At which share of Zn replaced by Ga does the lattice parameter a of MgZn2O3 (Cm) reach 11.8537 Å, within 0.0040 Å? Calculations with PBEsol in VASP answer this. Only the settings 0, 8.33, 12.5 and 25 % are available for runs.

A first run at 0 % gives 11.7774 Å. The search started from an extreme setting. That run gave a value that was too low. All remaining settings therefore lie on one side. The next choice was 8.33 %, which gave 11.8101 Å. Drawing a straight line through the last two results gives about 19.4 %. The run at 25 %, the nearest setting, yields 11.8559 Å. This meets the target of 11.8537 Å within the tolerance. The search ends after three runs.